At which strain along [001] under uniaxial stress does the density of NbMo3S8 (Pmm2) reach 4.96 g/cm³, to within 0.01 g/cm³? Calculations with PBE+D3(BJ) in VASP 6.6.1 can answer that. Not every setting is open to calculation. Runs can be carried out at 0, +1.5, +3 and +4.5 % only.

Starting at +1.5 %, the calculation gives 4.99 g/cm³. It is well established that stretching a crystal usually lowers its density. Given that the current value is too high, +4.5 % is the natural next choice, and it yields 4.89 g/cm³. By a linear estimate from the last two runs, the target lies near +2.4 %. The run at +3 %, the nearest setting available, gives 4.94 g/cm³. No available setting hits the target. Between the neighbouring settings +1.5 % and +3 %, the results bracket 4.96 g/cm³ without either being close enough. Of the pair, +3 % comes nearest, at 4.94 g/cm³. Drawing a straight line between the two results suggests the target would be met at about +2.4 %.